Question: which thickness of a film with (100) faces gives AlGaO3 (C2/m) a minimum direct gap of 4.304 eV, to within 0.010 eV? Runs with GPAW at the HSE06@PBE level settle it. These calculations use structures relaxed with PBE. The possible settings are 5.2, 10.4, 15.7 and 20.9 Å, and no others.

The run at 10.4 Å comes first and gives 4.158 eV. The value is too low. With only one point, the direction is unclear, so we try 5.2 Å, which gives 4.030 eV. That moved away from the target. Going the other way, to 15.7 Å, gives 4.234 eV. Still short of the target after the last step, we go further to 20.9 Å, which yields 4.303 eV. That is within tolerance, so no further run is needed. The search took four runs.